The aim here is to find the biaxial strain in the (001) plane at which ZnAu (CsCl type) has a strain normal to the plane of -3.43 %, give or take 0.40 %, using calculations with PBE in GPAW 26.7.0. The calculations can only be run at a fixed set of settings, however: -2, -1, +1 and +2 %.

At -2 %, the starting point, the result is 3.74 %. Because a crystal that is stretched in a plane usually gets thinner across it, a value that is too high points towards +1 %. Running that setting yields -2.03 %.

A straight line through the last two runs reaches the target at about +1.7 %. The nearest available setting is +2 %, which gives -3.61 %. This falls within the tolerance of the target, and the search ends after three runs.